Which of 14 crystals of space group Cm comes to a band gap of 0.871 eV, within 0.090 eV, was determined through successive revPBE calculations in GPAW 26.7.0, one candidate per run. The underlying structures are those obtained from an earlier relaxation with PBEsol. Each candidate's mean atomic mass, which is known in advance, appears in the following table.

<table>
<tr><th>candidate</th><th>mean atomic mass (u)</th></tr>
<tr><td>Ga5InAs3P3</td><td>65</td></tr>
<tr><td>MgZnSi2O6</td><td>24</td></tr>
<tr><td>Li4AsP3Se8</td><td>52</td></tr>
<tr><td>Al2GaIn3N6</td><td>46</td></tr>
<tr><td>Ga3InAsP3</td><td>61</td></tr>
<tr><td>MgZnSn2O6</td><td>42</td></tr>
<tr><td>YAlGaN3</td><td>38</td></tr>
<tr><td>AlGa2N3</td><td>35</td></tr>
<tr><td>MgZnGe2O6</td><td>33</td></tr>
<tr><td>Ga5InP6</td><td>54</td></tr>
<tr><td>Ge2SnC3</td><td>50</td></tr>
<tr><td>GaAlSb2</td><td>85</td></tr>
<tr><td>Sc3GaInN5</td><td>39</td></tr>
<tr><td>Ga5BP6</td><td>45</td></tr>
</table>

The choice was guided by earlier results for crystals of space group Cm, in which a higher mean atomic mass usually accompanied a smaller band gap.

1. The search begins with MgZnSi2O6, which gives 3.640 eV.
2. Too high a value calls for a higher mean atomic mass, so Ga5InAs3P3, with 65 u, follows and gives 0.832 eV.

This crystal is therefore the one that was sought, and the search ended there.